## Which of the crystals of three elements has the wanted maximum zone-centre phonon frequency without LO shift?

This search goes through 10 crystals of three elements, calculating one maximum zone-centre phonon frequency without LO shift at a time with PET-OMAD-S in UPET, until one comes within 20 cm⁻¹ of 600 cm⁻¹. Earlier calculations give the volume per atom for every candidate, as shown in the following table.

| candidate | structure | volume per atom (Å³) |
|---|---|---|
| Zn4CdS5 | R3m | 20.26 |
| GaAgTe2 | I-42d | 30.00 |
| AgSn2Pb2 | Ccc2 | 26.61 |
| TiAlC2 | R-3m | 9.77 |
| YSc4N5 | Immm | 11.79 |
| LiCdSn | P6_3/mmc | 21.76 |
| Ga4Sb3P | P-43m | 26.17 |
| ZrNbN2 | P-6m2 | 11.04 |
| In2CS | R3m | 20.60 |
| Zr2Nb4C3 | P-3m1 | 14.68 |

In earlier results for crystals of three elements, the volume per atom and the maximum zone-centre phonon frequency without LO shift mostly move in opposite directions, so a larger volume per atom points to a lower maximum zone-centre phonon frequency without LO shift. This guides the choice.

1. The first candidate is In2CS, with a maximum zone-centre phonon frequency without LO shift of 524 cm⁻¹.
2. That is too low. Moving to a smaller volume per atom, we take Zn4CdS5, whose volume per atom is 20.26 Å³. Its result is 348 cm⁻¹.
3. With Zn4CdS5, the value moved away from the target. The rule of thumb does not hold here, which means the volume per atom is not all that counts. We continue. Since the result is below the target, we look for a smaller volume per atom. ZrNbN2, at 11.04 Å³, gives 637 cm⁻¹.
4. From a linear estimate, a volume per atom of about 12.22 Å³ should hit the target. Of the remaining crystals, YSc4N5 is closest at 11.79 Å³, and its result is 645 cm⁻¹.
5. The result for YSc4N5 went the wrong way, despite the rule of thumb. The volume per atom alone does not settle the question, so we keep searching. Since the result is above the target, we look for a larger volume per atom. Zr2Nb4C3, at 14.68 Å³, gives 613 cm⁻¹.

This result meets the tolerance, so this crystal is the one we wanted.